For 10 crystals that contain lithium, the Young's modulus is computed candidate by candidate with PBEsol in the unnamed plane-wave code until one reaches 120.7 GPa within 3.0 GPa. Previously calculated mean nearest-neighbour distances for all candidates are as follows.

```
candidate	structure	mean nearest-neighbour distance (Å)
Na2LiSc3N3Cl3	Cm	2.33
LiGaO2	Pna2_1	1.88
LiTaO3	R3c	1.94
KNaLi6Pb2O8	P1	2.02
Li2ZnAl	Pmma	2.63
LiGaTe2	I-42d	2.65
Li2In2SeS3	C2	2.44
NaLiAg2Cl4	Pmm2	2.67
LiTaCu2Se4	P-42m	2.45
Li2ZnGeTe2Se2	P1	2.48
```

Previous results for crystals that contain lithium establish a tendency for the Young's modulus to be lower where the mean nearest-neighbour distance is larger. The search makes use of this. For LiGaTe2, the first candidate, the calculated Young's modulus is 33.0 GPa. The result is too low. Next is a crystal with a smaller mean nearest-neighbour distance: Na2LiSc3N3Cl3, with 2.33 Å. It gives 100.5 GPa. The last value lies below the target. Moving to a smaller mean nearest-neighbour distance, KNaLi6Pb2O8 (2.02 Å) is calculated, and 79.5 GPa is obtained. For KNaLi6Pb2O8, the deviation from the target increased against expectation. Mean nearest-neighbour distance alone does not determine the outcome. Since the value is too low, LiGaO2 is tried next for its smaller mean nearest-neighbour distance of 1.88 Å. It gives 119.5 GPa. This crystal is therefore identified as the one sought, and no further candidates are examined.